The question considered here is which of 13 films with (11-20) faces has an ionisation energy of 7.57 eV, within 0.20 eV. The ionisation energy is calculated for one candidate at a time with HSE06@PBE in GPAW 26.7.0. These calculations start from structures that had been relaxed with PBEsol.

Earlier calculations provide the band gap for every candidate. These values are given in the following table.

| candidate | crystal structure | film | band gap (eV) |
|---|---|---|---|
| MgSe(11-20) | wurtzite | 6.3 Å | 3.78 |
| NaNbO3(11-20) | R3c | 11.0 Å | 4.42 |
| Zn2AsI(11-20) | P3m1 | 8.3 Å | 2.42 |
| HfSiC2(11-20) | R3m | 8.2 Å | 1.47 |
| AlBN2(11-20) | R3m | 8.5 Å | 3.77 |
| Pb2TeS(11-20) | P3m1 | 4.3 Å | 1.63 |
| SiGe2(11-20) | P3m1 | 5.9 Å, H-capped | 2.14 |
| ZnCdSe2(11-20) | R3m | 4.1 Å | 3.00 |
| BaTlSiH(11-20) | P3m1 | 4.5 Å | 0.63 |
| La2SeO2(11-20) | P-3m1 | 6.1 Å | 3.05 |
| CaCdF4(11-20) | R-3m | 3.8 Å | 6.48 |
| Na3YCl6(11-20) | R-3 | 3.5 Å | 5.76 |
| Ca2BrN(11-20) | R-3m | 7.3 Å | 2.13 |

Earlier results for films with (11-20) faces show that those with a larger band gap mostly have a higher ionisation energy. This guides the choice of candidates.

The search begins with BaTlSiH(11-20). Its ionisation energy is calculated to be 3.74 eV. Being too low, this result points to a crystal with a larger band gap. The choice falls on MgSe(11-20) (3.78 eV), which yields 6.77 eV. The last two results, joined by a straight line, suggest a band gap of about 4.61 eV. Among the candidates not yet calculated, NaNbO3(11-20) (4.42 eV) is closest. It gives 7.67 eV. This crystal is the one sought, and the search concludes after three runs.